# Crystals that contain sulfur screened by minimum direct gap

Out of 13 crystals that contain sulfur, one with a minimum direct gap of 2.5 eV is sought, within 0.1 eV. Each candidate is calculated in turn with LDA in Quantum ESPRESSO. Relaxation of the structures was done earlier, using PBEsol. The known mean atomic masses of the candidates are listed below.

```
candidate   structure  mean atomic mass (u)
Cd4SeS3            Pm                  78.1
ZnPb5SeS5          P2                 111.7
Mg4Se3S            Pm                  45.8
In2SeS         Pmn2_1                  85.2
Zn6CdHgS8        P3m1                  60.1
B2CS              R3m                  16.4
Zn4Te3S          Pmm2                  84.5
PbS         rock salt                 119.6
Ge5Te2Se2S         Cm                  80.8
NaAg2PS4        I-42m                  49.7
GaInCu2S4         I-4                  55.0
Be3HgSeS3        P3m1                  50.3
Cs2S3          Cmc2_1                  72.4
```

Among crystals that contain sulfur, a higher mean atomic mass mostly goes with a smaller minimum direct gap, according to earlier results. The search uses this as a guide.

1. NaAg2PS4 is calculated first. The result is 1.8 eV.
2. That is too low, so the next candidate has a lower mean atomic mass: B2CS, with 16.4 u. It gives 2.8 eV.
3. Too high. The search moves to a higher mean atomic mass and takes Mg4Se3S (45.8 u). Its result is 2.5 eV.

This is the crystal the search was aiming for.